**Finding the biaxial strain in the (001) plane that gives W2MoSi4Ge2 (C2) a chosen density**

This section looks for the biaxial strain in the (001) plane that gives W2MoSi4Ge2 (C2) a density of 9.88 g/cm³, allowing a tolerance of 0.02 g/cm³. The calculations were carried out with LDA in VASP 6.6.1. The calculations were limited to the settings -3.6, -2.4, -1.2 and 0 %. Any answer therefore refers to one of these values rather than to a point in between.

A first run was made at 0 %, and the result is 9.72 g/cm³. It is known that stretching a crystal usually lowers its density. As the result up to this point was too low, this pointed towards -2.4 %, which gave 10.03 g/cm³.

A linear estimate based on the last two runs gives about -1.2 %. The nearest available setting is -1.2 %, and there the result is 9.87 g/cm³. Since this is within the tolerance, the search stopped at this point, having taken three runs.